**Finding the biaxial strain in the (100) plane that gives Na6WSiO8 (P2) a chosen mean nearest-neighbour distance**

We want the mean nearest-neighbour distance of Na6WSiO8 (P2) to come to 1.9563 Å, give or take 0.0006 Å, by changing the biaxial strain in the (100) plane. Each run is a calculation with PET-OMAD-S in UPET. Only the following settings are available for runs: -1, -0.5, 0, +0.5 and +1 %.

At 0 %, the starting point, the result is 1.9580 Å.

The value so far is too high. Since stretching a crystal usually moves its atoms apart, the next setting should be −0.5 %. The run at −0.5 % gives 1.9552 Å. No setting meets the target of 1.9563 Å. Its value lies between the results for the neighbouring settings −0.5 % and 0 %, but both miss the tolerance. The nearer one is −0.5 %, which gives 1.9552 Å. Interpolating linearly between them, the target would be reached at about −0.30 %.